# Finding a crystal with a given surface energy among films that contain tin

Which of 13 films that contain tin has a surface energy of 1.108 J/m², within 0.030 J/m²? We answer this one candidate at a time. Each calculation uses PET-OMat-S in UPET 0.3.1. The table gives the mean nearest-neighbour distance for each candidate. These values come from earlier calculations.

```
candidate        crystal structure    film  mean nearest-neighbour distance (Å)
Mg2Sn(111)            antifluorite  15.6 Å                               2.9076
SnSe(110)                rock salt  14.7 Å                               2.9135
MnAl2ReSn2(001)              P-4m2  12.2 Å                               2.6649
CuAgAu2Sn2(100)               Immm   6.0 Å                               2.7194
GeSnO4(010)                 Pmn2_1   9.3 Å                               1.9417
GaSn(100)                    I-4m2  11.1 Å                               2.8162
SnAs(110)                rock salt  12.1 Å                               2.7811
IrSn4(110)                    Ccce   5.6 Å                               2.6736
CoSn(10-10)                 P6/mmm  12.1 Å                               2.5628
Mg2SiSnN4(100)                 I-4   7.1 Å                               1.8628
Mg2Cu2SnSb(100)             Pmn2_1   4.3 Å                               2.5823
TlSn2SbO6(010)                Amm2   5.8 Å                               2.0372
MgSnAs2(11-20)                 R3m   8.6 Å                               2.5871
```

We limit the rule to films that contain tin. For these, earlier results show that a larger mean nearest-neighbour distance mostly means a lower surface energy. The next candidate is chosen accordingly.

CuAgAu2Sn2(100) is calculated first. Its surface energy is 0.653 J/m². The value falls short of the target. We pick a smaller mean nearest-neighbour distance. CoSn(10-10) has 2.5628 Å and yields 1.106 J/m². This crystal fits. The search is complete after two runs.